### A search among crystals that contain lanthanum for a chosen maximum zone-centre phonon frequency without LO shift

The task is to identify, from 16 crystals that contain lanthanum, a crystal whose maximum zone-centre phonon frequency without LO shift equals 692.86 cm⁻¹ within 30.00 cm⁻¹. I proceed candidate by candidate, calculating the maximum zone-centre phonon frequency without LO shift with PET-MAD-S 1.6 in UPET.

For each candidate I already have the volume per atom from previous calculations, which the following table lists.

```
candidate   structure  volume per atom (Å³)
La2MgTlAg4     P4/mmm                 23.77
LaMg2Te3F       P-6m2                 25.54
Li2La          P6/mmm                 26.54
LiLaW2Se8         I-4                 27.11
BaLaAg10         Pmmm                 22.36
SrLaBi           Imm2                 35.88
LaPd2Si2       I4/mmm                 18.18
CsLaMoO5       P4/nmm                 18.95
La5SbN4          C2/m                 22.20
La2BiSb3         Aem2                 31.50
LaAgSO         P4/nmm                 18.73
LaSc3           Fm-3m                 27.43
La5AsN4          C2/m                 20.14
LaB5C            P4mm                  9.89
La2Br3F3          P-6                 21.99
La5Pb3       P6_3/mcm                 35.22
```

For crystals that contain lanthanum, previous results indicate that the maximum zone-centre phonon frequency without LO shift is mostly lower when the volume per atom is larger. This tells me which candidate to take next. A first calculation, for LaSc3, gives 169.30 cm⁻¹. Since the value falls short of the target, the next candidate should have a smaller volume per atom. I chose LaPd2Si2 (18.18 Å³) and obtained 302.52 cm⁻¹. The result is below the target. Moving to a smaller volume per atom, I took LaB5C, at 9.89 Å³, which gives 1183.46 cm⁻¹. In all, I made three runs in this search. On the evidence of those runs and of the rule by which candidates were chosen, the crystal I was seeking should have a volume per atom between 9.89 Å³ and 18.18 Å³, but no candidate left untried lies in that interval. The closest value among my results was 302.52 cm⁻¹, obtained for LaPd2Si2.